Here 11 films that contain gallium are screened for a surface energy of 1.9 J/m², within 0.1 J/m². The surface energy of each candidate is computed separately with PET-MAD-S 1.6 in UPET 0.3.1. Earlier calculations provide the mean nearest-neighbour distance of the candidates. The following table summarises them.

```
candidate        crystal structure    film  mean nearest-neighbour distance (Å)
GaBi(110)              zinc blende   9.1 Å                               2.7440
Al2Ga3P5(11-20)                R3m   7.7 Å                               2.3314
Ga2Pt(110)            antifluorite   8.4 Å                               2.5256
Mg4GaBi(11-20)                R-3m   9.3 Å                               2.7370
AlGa5N6(10-10)                P31m   9.6 Å                               1.8828
GaIn3Te4(100)                I-42m  12.4 Å                               2.8756
Ga2PN(11-20)                  P3m1   5.3 Å                               1.9978
GaAlN2(11-20)                  R3m   9.4 Å                               1.8588
Ga3InSb4(11-20)                R3m   8.9 Å                               2.6652
Ga2GeTe(110)                 I-42d  16.8 Å                               2.5031
Al2GaInP4(010)                  Cm   4.0 Å                               2.3183
```

Within films that contain gallium, earlier results show a trend. Those whose mean nearest-neighbour distance is larger mostly have a surface energy that is lower. This trend guides which candidate is taken next.

1. Beginning with GaAlN2(11-20), the calculated surface energy is 2.2 J/m².
2. Since the result is too high, Ga2PN(11-20) is chosen next for its larger mean nearest-neighbour distance of 1.9978 Å. It yields 0.7 J/m².
3. A straight line through the last two results puts the target at a mean nearest-neighbour distance of about 1.8866 Å. Of the crystals left, AlGa5N6(10-10) comes nearest (1.8828 Å) and gives 1.9 J/m².

This crystal is therefore the one that was sought.